**Search among crystals that contain platinum for a target density**

A search was made among 14 crystals that contain platinum for a density of 16.757 g/cm³, within 0.300 g/cm³, with each candidate calculated in turn using LAK in VASP.

Values of the mean atomic mass, already known for every candidate, are given in the table below.

```
candidate      structure  mean atomic mass (u)
AlPt2Ir2As          P4mm                146.08
AlCoPt      half-Heusler                 93.67
PtRu3         Cu3Au type                124.57
FeNi2Pt             C2/m                 92.08
CdPt3         Cu3Au type                174.41
TiPtGe      half-Heusler                105.19
PtMo                Pmma                145.52
PtB            NiAs type                102.95
AlPt           CsCl type                111.03
HfPt2             I4/mmm                189.55
ZnPt3         Cu3Au type                162.66
HfPtSi      half-Heusler                133.89
PtSn           NiAs type                156.90
NbPtMo2           P4/mmm                119.97
```

Earlier work on crystals that contain platinum had shown a general tendency for a higher mean atomic mass to accompany a higher density, and the search followed this tendency.

The first calculation, for PtMo, yielded 15.443 g/cm³.

The value lay below the target, so the search moved to a higher mean atomic mass. For PtSn, with 156.90 u, the calculation gave 12.355 g/cm³.

The value for PtSn departed from the target rather than approaching it, indicating that factors other than the mean atomic mass were involved. Being too low, the result led to the choice of HfPt2, a crystal with a higher mean atomic mass of 189.55 u, which yielded 17.683 g/cm³.

A straight line through the last two results put the target at a mean atomic mass of about 183.88 u. Of the candidates left, CdPt3 came nearest, at 174.41 u, and it gave 16.952 g/cm³.

The search concluded with CdPt3, whose value of 16.952 g/cm³ met the target.